### Screening of crystals that contain scandium for a target mean nearest-neighbour distance

One of 9 crystals that contain scandium is to be identified whose mean nearest-neighbour distance comes to 2.2115 Å, within 0.0300 Å. The candidates are calculated in turn with PET-OMat-S in UPET 0.3.1.

The mean atomic mass of each candidate is already known and is listed in the following table.

```
candidate,structure,mean atomic mass (u)
ScInGeSe4,I-4m2,78.3
ScTe,P6_3/mmc,86.3
Sc2SeC,R3m,45.2
Sc4Te,P-42_1c,61.5
Y4MgScRh2,R-3m,78.8
Sc7AlN8,R-3m,28.4
YSc2InN4,I4/mmm,43.7
Sc3Al3In2N8,Pm,34.8
YSc3AlInN6,Pmm2,37.5
```

The selection relies on a trend found earlier for crystals that contain scandium: a higher mean atomic mass mostly accompanies a larger mean nearest-neighbour distance.

ScInGeSe4 is calculated first and gives 2.7347 Å. This is too high, so a crystal with a lower mean atomic mass is taken next: Sc2SeC, with a mean atomic mass of 45.2 u. It gives 2.2548 Å. The last two results, connected by a straight line, point to a mean atomic mass of about 42.2 u. The next candidate is therefore YSc2InN4, whose mean atomic mass of 43.7 u is closest. Its result is 2.3204 Å. Contrary to expectation, the calculation for YSc2InN4 moves the result away from the target. The mean atomic mass is therefore not decisive by itself. The search is continued. Since the value is too high, the search moves to a lower mean atomic mass and takes YSc3AlInN6 (37.5 u), which yields 2.2397 Å. The crystal thus meets the target of 2.2115 Å, and no further candidate is examined.